# Screening of crystals that contain indium for a given formation energy

Task: find which of 11 crystals that contain indium has a formation energy of -0.3814 eV/atom, within 0.0600 eV/atom. The formation energy is calculated for one candidate at a time with MACE-MPA-0 in MACE 0.3.16. For each candidate, the volume per atom from earlier calculations is as follows.

```
candidate    structure  volume per atom (Å³)
Nb6InCd           Pm-3                  18.8
Al2GaInAs3P       Amm2                  24.2
InNi4Sn2Sb      I4/mmm                  18.4
YSc2In2N5         Imm2                  12.8
In2CS             P3m1                  21.0
Th2InH4         I4/mcm                  14.2
Ga2In2Sb3N         R3m                  27.7
Mg4InSb           R-3m                  26.4
AlIn2Cu3O6       P-3m1                  13.0
LiMg2Sc3In2      P-4m2                  22.1
BaAlInO4           R3m                  14.7
```

Earlier results for crystals that contain indium show that those with a larger volume per atom mostly have a higher formation energy. This guides the choice of candidates. Run 1: Ga2In2Sb3N, 0.0527 eV/atom. Above target. The next candidate, Mg4InSb, has a smaller volume per atom of 26.4 Å³ and returns -0.1521 eV/atom. A straight line through the last two results puts the target at a volume per atom of about 24.9 Å³. Of the remaining candidates, Al2GaInAs3P (24.2 Å³) is nearest. It gives -0.3784 eV/atom. That matches the target of -0.3814 eV/atom, so this crystal is the one sought. The search is complete after three runs.